For Ge2Sn2Te3Se (Pm), we search for the biaxial strain in the (001) plane that yields a band gap of 0.413 eV within 0.007 eV, running LDA calculations in GPAW with local orbitals. The crystal structures rest on a relaxation with r2SCAN+rVV10, carried out before the present calculations. We restrict the runs to -0.5, 0, +0.5 and +1 %, and no intermediate settings are computed.

The first run, at 0 %, gives 0.321 eV. The first value is too low, but the way up is not yet clear. A run at +0.5 % gives 0.396 eV.

A further step in the same direction, to +1 %, follows and gives 0.431 eV. The target of 0.413 eV falls between the results for +0.5 % and +1 %, and no setting lies between these two. Neither result is within the tolerance. The best available choice is +0.5 %, with 0.396 eV, while a straight line between the two results reaches the target at about +0.74 %.